This search goes through 13 crystals of space group R-3 to find one with a Young's modulus of 42.9 GPa, within 5.0 GPa. The Young's modulus is calculated for one candidate at a time, using SevenNet-0 in SevenNet 0.13.0. We start from the formation energy of the candidates, which earlier calculations have already provided.

| candidate | formation energy (eV/atom) |
|---|---|
| BaSbO3 | -2.0675 |
| SiSnPb2O6 | -1.6447 |
| LuGaO3 | -2.7299 |
| Na2NbSbO6 | -2.0271 |
| La3Au4 | -0.8701 |
| CdSnO3 | -1.4733 |
| CaMg3Te8 | -0.6762 |
| MgTiB2O6 | -2.7214 |
| Sr2TaBiO6 | -2.5830 |
| Li16Sb2N8O | -0.5995 |
| SnPb6Se7 | -0.5532 |
| La2AlInO6 | -2.8987 |
| CdPbO3 | -0.9934 |

Among crystals of space group R-3, a higher formation energy has mostly gone together with a lower Young's modulus in earlier results, which helps guide the choice here. Starting with Na2NbSbO6, we get 181.6 GPa. That is too high. The next candidate, SnPb6Se7, has a higher formation energy (-0.5532 eV/atom) and gives 47.5 GPa. The result falls inside the tolerance, so this crystal is the one we were after.